I now ask what strain along [11-20] under uniaxial stress brings the volume per atom of MnCdTe2 (R3m) to 32.28 Å³, allowing a tolerance of 0.01 Å³. To find out, I carried out a series of SevenNet-0+D3(BJ) calculations in SevenNet 0.13.0. Calculations are available only at the following settings: -2.25, -1.5, -0.75 and 0 %.

I started the search at -1.5 %, where the value comes out as 32.32 Å³.

The value so far is too high. Since stretching a crystal usually gives it more volume, I move to -2.25 %, which gives 32.28 Å³.

With this result inside the tolerance, no further runs are needed. The search took two runs.